What pressure puts the lattice parameter a of TiO2 (I4_1/amd) at 3.7518 Å? Within 0.0010 Å is good enough. We try settings one by one with PBEsol in SIESTA. We can't pick any setting we like. We can run at 0, 4, 8 and 12 GPa, and only there.

Start with 0 GPa. It comes out at 3.7781 Å. Our value is too high. Because pressure usually shortens the lattice parameters, the next step is 4 GPa. It gives 3.7657 Å.

The straight line through the last two results reaches the target near 8.5 GPa. So next is 8 GPa, the closest we have. That gives 3.7602 Å. Put a straight line through those two points. The target sits at roughly 14.1 GPa. We run 12 GPa, the nearest setting, and get 3.7512 Å. That is inside the tolerance. We end the search after four runs.